Which of 8 crystals of the NiAs type that contain selenium has a maximum zone-centre phonon frequency without LO shift of 157.30 cm⁻¹, within 3.00 cm⁻¹? The maximum zone-centre phonon frequency without LO shift is calculated with PET-OMat-S in UPET, one candidate at a time.

Values of mean nearest-neighbour distance for the candidates, taken from earlier calculations:

| candidate | mean nearest-neighbour distance (Å) |
|---|---|
| MnSe | 2.68 |
| PbSe | 3.13 |
| ZrSe | 2.77 |
| CdSe | 2.89 |
| TiSe | 2.60 |
| CoSe | 2.46 |
| SnSe | 3.05 |
| NiSe | 2.50 |

Earlier results for crystals of the NiAs type that contain selenium show that a larger mean nearest-neighbour distance mostly goes with a lower maximum zone-centre phonon frequency without LO shift. This guides the choice among the candidates. For TiSe, the first candidate, the maximum zone-centre phonon frequency without LO shift is 259.33 cm⁻¹. To bring the value down, PbSe with a larger mean nearest-neighbour distance (3.13 Å) is calculated next: 144.45 cm⁻¹. By a straight line through the last two results, the target lies at a mean nearest-neighbour distance of about 3.07 Å. SnSe (3.05 Å) is nearest and yields 145.39 cm⁻¹. Too low. Next is CdSe, whose mean nearest-neighbour distance is smaller at 2.89 Å, giving 156.98 cm⁻¹. With the result inside the tolerance of the target, this crystal is the one sought. The search took four runs.